For GaInO3 (R3c), I want to know at which biaxial strain in the (0001) plane the density equals 7.089 g/cm³ to within 0.010 g/cm³. I run the unnamed code with r2SCAN at a series of settings to find out. I can only run calculations at the following settings: -0.8, 0, +0.8 and +1.6 %.

At 0 % I get 7.026 g/cm³. The value so far was too low. Since stretching a crystal usually lowers its density, I moved to -0.8 %, on the side this points to, and obtained 7.091 g/cm³. That is close enough to the target of 7.089 g/cm³, and the search ends here. From interpolation between the runs, I put the exact point for 7.089 g/cm³ at about -0.775 %.